Finding the biaxial strain in the (001) plane that gives SrCaTi2O6 (I-42m) a chosen minimum direct gap

The aim is to find the biaxial strain in the (001) plane at which SrCaTi2O6 (I-42m) has a minimum direct gap of 2.39 eV, within 0.01 eV. The runs use PBEsol in GPAW. Calculations are available only at -4.5, -3, -1.5 and 0 %.

The first run is made at −4.5 %. The result is 2.44 eV.

A result that is too high at an extreme setting leaves settings on one side only. The search therefore continued with −1.5 %. This run gave 2.33 eV.

The last two runs define a straight line. It meets the target at about −3.1 %. The next run is at −3 %, the nearest setting. The result is 2.39 eV.

The result lies within the tolerance. No further runs were needed.

The following table summarizes the runs. Their order is the order in which they were made.

| strain (%) | minimum direct gap (eV) |
|---|---|
| −4.5 | 2.44 |
| −1.5 | 2.33 |
| −3 | 2.39 |